We look for the strain along [010] under uniaxial stress that brings the uniaxial stress of Fe2Ni3Ru3 (Pmmm) to 2.8 GPa (tolerance 0.6 GPa), using PBEsol in the unnamed code. Runs are possible only at -2.4, -1.2, +1.2 and +2.4 %.

A run at -2.4 % opens the search with -5.5 GPa. With the value too low, the search turns to +1.2 %, because more stretching needs more tensile stress. The run gives 2.8 GPa. The value falls within the tolerance. No further run is needed.